Using UPET 0.3.1 with PET-OMat-S, we determine the biaxial strain in the (001) plane at which the mean nearest-neighbour distance of K2TaNbO6 (P4/mmm) comes to 2.1849 Å, allowing a tolerance of 0.0020 Å. Runs are limited to -1, 0, +1 and +2 %, and no intermediate settings are available.

At +1 %, the starting point, the result is 2.1923 Å.
So far the value is too high. It is known that stretching a crystal usually moves its atoms apart. The search therefore moves to 0 %, which gives 2.1842 Å.
The target value is thus reached within the tolerance, and the search ends at this point.